The search concerns 13 crystals that contain nickel. The aim is to find one with a phonon-limited resistivity at 300 K of 12 μΩ cm ± 1 μΩ cm, calculating the candidates one at a time with PBEsol in the unnamed code. Earlier calculations provide the following Drude plasma energy for the candidates.

| candidate | structure | Drude plasma energy (eV) |
|---|---|---|
| NiRuSi2 | P4mm | 3.2 |
| In2Ni3Cu | P-6m2 | 4.2 |
| In3Ni2Ag | Cmmm | 5.4 |
| TaNi3 | I4/mmm | 4.3 |
| Al3NiRhRu | P4mm | 4.4 |
| NiCu2Pt | P4/mmm | 6.0 |
| Al2Ni | P2_1/m | 4.8 |
| In2Ni3Sn | P6/mmm | 5.0 |
| NiIrSi2 | Pmm2 | 4.7 |
| InNiSn | half-Heusler | 6.8 |
| NiCu3 | I4/mmm | 6.2 |
| Ti2NiW | P4/mmm | 4.8 |
| NiCu | R-3m | 5.4 |

Earlier results for crystals that contain nickel show that those with a higher Drude plasma energy mostly have a lower phonon-limited resistivity at 300 K. This guides the choice. The search starts with TaNi3, which gives 9 μΩ cm. The value lies below the target. Next comes In2Ni3Cu, which has a lower Drude plasma energy, namely 4.2 eV, and gives 12 μΩ cm. This is the crystal sought. The search ends after two runs.